# A search over crystals of space group R3m for a given maximum zone-centre phonon frequency without LO shift

Among 12 crystals of space group R3m, I looked for one with a maximum zone-centre phonon frequency without LO shift of 266.98 cm⁻¹ to within 20.00 cm⁻¹. The calculations were done with PET-MAD-S 1.6 in UPET, one candidate at a time.

We already have the bulk modulus of each candidate from earlier calculations. I have listed them here:

\begin{tabular}{lr}
\hline
candidate & bulk modulus (GPa) \\
\hline
NbMoCN & 275.39 \\
Al2In3Sb3As2 & 50.48 \\
TiVC & 164.66 \\
InAuSb2 & 51.68 \\
TiWMoC2 & 243.04 \\
SrZrPt2Bi2 & 64.57 \\
Si6GeSn3 & 66.58 \\
Si12GeSn & 80.75 \\
Ga7Sb5As2 & 53.03 \\
GaInSe2 & 28.06 \\
Si9GeSn6 & 62.02 \\
SiPb3 & 38.43 \\
\hline
\end{tabular}

In earlier results for crystals of space group R3m, the ones with a higher bulk modulus were mostly also the ones with a higher maximum zone-centre phonon frequency without LO shift, and that guided the order of the search.

1. First came Si12GeSn. Its maximum zone-centre phonon frequency without LO shift came out at 499.59 cm⁻¹.
2. Too high, so the search moved to a lower bulk modulus. The next candidate, GaInSe2 with 28.06 GPa, gave 185.11 cm⁻¹.
3. Drawing a straight line through the last two results, the target should lie near a bulk modulus of 41.78 GPa. The closest remaining candidate is SiPb3 (38.43 GPa), which gave 284.98 cm⁻¹.

Since that is close enough to 266.98 cm⁻¹, this crystal is the one the search was meant to find, and the search ends after three runs.